# How the pressure controls the density of MoP (P-6m2)

Calculations with PBE in the unnamed plane-wave code are used to find a pressure for MoP (P-6m2). At that setting, the density should equal 7.47 g/cm³ within 0.02 g/cm³. Only the settings -2, -1, 0, 2.1, 3, 4.5, 7, 9, 15, 22.5, 30, 50, 75 and 100 GPa can be computed. Values between them are not available.

The search starts at 0 GPa, which gives 7.25 g/cm³. The current value is too low. We recall that pressure raises the density. This points to 2.1 GPa as the next setting, and the calculation gives 7.32 g/cm³. The last two runs define a straight line. It meets the target at roughly 6.60 GPa. The closest setting available is 7 GPa, with a result of 7.47 g/cm³. That value falls within the tolerance, and the search stops here.

For reference, the runs are listed below in the order in which they were made.

| pressure (GPa) | density (g/cm³) |
|---|---|
| 0 | 7.25 |
| 2.1 | 7.32 |
| 7 | 7.47 |